Tuning the density of HfN (NiAs type) by strain along [0001] under uniaxial stress

Goal: a density of 13.900 g/cm³ for HfN (NiAs type), within 0.010 g/cm³, by choice of strain along [0001] under uniaxial stress. The runs are done with HISS in the unnamed plane-wave code. The calculations can be set up for the following settings and no others: -2.25, -1.5, -0.75 and 0 %.

A first run at −0.75 % returns 13.971 g/cm³.

It is known that stretching a crystal usually lowers its density. The value so far is too high, so the next run uses 0 %, with a result of 13.901 g/cm³.

The run at 0 % gives 13.901 g/cm³ and meets the target. In total the search needed two runs.